The task is to find which of 13 crystals of two elements has a volume per atom of 15.4 Å³, within 0.7 Å³. The volume per atom is calculated with r2SCAN+rVV10 in the unnamed code, one candidate at a time.

The table below gives the mean atomic mass of each candidate, which is known beforehand.

\begin{tabular}{lr}
\hline
candidate & mean atomic mass (u) \\
\hline
CrI3 (BiI3 type) & 108 \\
TeO2 (P2\_12\_12\_1) & 53 \\
InAs (zinc blende) & 95 \\
InSe (P-6m2) & 97 \\
CuI (P4/nmm) & 95 \\
TaS2 (CdI2 type) & 82 \\
HfO2 (CdI2 type) & 70 \\
NbTe2 (C2/m) & 116 \\
ZrS2 (CdI2 type) & 52 \\
TiC (rock salt) & 30 \\
HfN (rock salt) & 96 \\
SiS2 (2H-MoS2 type) & 31 \\
HgH2 (I4\_1/amd) & 68 \\
\hline
\end{tabular}

Among crystals of two elements, a higher mean atomic mass has mostly gone together with a larger volume per atom in earlier results, and the search makes use of this.

1. We begin with CuI and obtain 26.1 Å³.
2. Too high. Following the rule of thumb, we choose TeO2, whose mean atomic mass of 53 u is lower, and find 15.1 Å³.

Since the result is within the tolerance, the search has found its crystal.